### Finding the number of layers that gives PbO (P4/nmm) the wanted electron affinity

To find at which number of layers the electron affinity of PbO (P4/nmm) comes to 1.82 eV, within 0.04 eV, we ran calculations with HSE06@PBE in GPAW. The calculations were performed on crystal structures previously relaxed with rVV10. Only the settings 1, 2, 3 and 4 layers can be used for the calculations.

A first run at 2 layers gives 2.07 eV.
This is too high, and one run alone does not show which way to go, so a second run is made at 4 layers. It gives 2.56 eV.
That step was in the wrong direction. We turn around and run at 1 layer, which gives 1.83 eV.
That is within the accepted range of the target, so the search finishes here.

For reference, all runs are collected in the following table in the order they were made.

\begin{tabular}{lr}
\hline
layers & electron affinity (eV) \\
\hline
2 & 2.07 \\
4 & 2.56 \\
1 & 1.83 \\
\hline
\end{tabular}